# Tuning the density of MgTe (wurtzite) by biaxial strain in the (10-10) plane

Calculations with PBE in GPAW are used to find the biaxial strain in the (10-10) plane that gives MgTe (wurtzite) a density of 3.78 g/cm³, with a tolerance of 0.01 g/cm³. Runs are available at -3, -1.5, 0, +1.5 and +3 % and at no intermediate or further settings.

The run at −1.5 % is the first and gives 3.72 g/cm³.

Because stretching a crystal usually lowers its density, a value that is too low indicates which side to search. The next setting was −3 %, and the result was 3.78 g/cm³. This meets the target within the tolerance. The search stops here, with two runs made in total.